Searching crystals of four elements for a target effective hole mass

This search goes through 9 crystals of four elements looking for an effective hole mass of 0.277 mₑ, within 0.030 mₑ. We run PBE+D3(BJ) in SIESTA 5.4.2 on one candidate at a time. Earlier calculations already give the band gap of each candidate, listed below.

| candidate | band gap (eV) |
|---|---|
| Zn3AlGaN4 (Cc) | 0.9 |
| Al2Ga2SbAs3 (Cm) | 0.8 |
| Ga8TeSe6S (Cm) | 0.7 |
| AlAgSi2N4 (I-4) | 1.9 |
| MgZn2CdO4 (Pm) | 0.8 |
| RbLuAsI (R3m) | 2.0 |
| Al4In3As4P3 (R3m) | 1.0 |
| CsRbAs2O4 (Pmc2_1) | 3.6 |
| Ba2NaLiP2 (P-62m) | 0.8 |

Among crystals of four elements, a larger band gap has mostly gone with a larger effective hole mass in earlier results, so that is our guide here.

1. Our first calculation, for Ga8TeSe6S, gives 0.194 mₑ.
2. Too low. Going to a larger band gap, we tried Al2Ga2SbAs3 (0.8 eV) and got 0.127 mₑ.
3. For Al2Ga2SbAs3 the result moved away from the target, which shows that the band gap alone does not settle it. The search continues. Since we fell short, the next candidate is Al4In3As4P3, whose band gap is larger at 1.0 eV. It comes out at 0.258 mₑ.

That matches the target of 0.277 mₑ, so this crystal is our answer and the search is done.